**Searching over the strain along [1-100] under uniaxial stress for a wanted band gap of CaMg2Bi2 (P-3m1)**

At which strain along [1-100] under uniaxial stress does the band gap of CaMg2Bi2 (P-3m1) reach 0.967 eV, within 0.006 eV? We answer this with calculations using G0W0@PBEsol in VASP. The crystal structures were relaxed beforehand with PBEsol. The runs are limited to -1, -0.5, 0, +0.5 and +1 %.

We start at -0.5 %. The result is 1.056 eV. Too high so far. A single run cannot show the direction. We therefore try -1 %, which gives 1.085 eV. A straight line through the last two runs reaches the target at about +1.03 %. The nearest available setting is +1 %. It gives 0.970 eV. The result agrees with 0.967 eV within the tolerance. The search ends after three runs.

All runs just described are gathered in the table below. Read it from top to bottom to follow the order of the work.

```
strain (%)  band gap (eV)
-0.5                1.056
-1                  1.085
1                   0.970
```